### Searching over the pressure for a target volume per atom in CaMgC2O6 (R-3)

At what pressure does the volume per atom of CaMgC2O6 (R-3) reach 9.588 Å³, to within 0.050 Å³? We answer this with calculations using PET-OMAD-S in UPET. Calculations can only be run at the following settings: 0, 4, 8 and 12 GPa.

We start at 0 GPa, which gives 10.625 Å³. At this stage the value is too high. We know that pressure lowers the volume per atom, so we move to 4 GPa and obtain 10.196 Å³. A linear estimate from the last two runs puts the target at about 9.7 GPa. The nearest setting we can use is 8 GPa, giving 9.851 Å³. From a straight line through the two most recent points, the target lies near 11.0 GPa. At 12 GPa, the nearest available setting, the result is 9.555 Å³. That is within the tolerance, so the search finishes after four runs.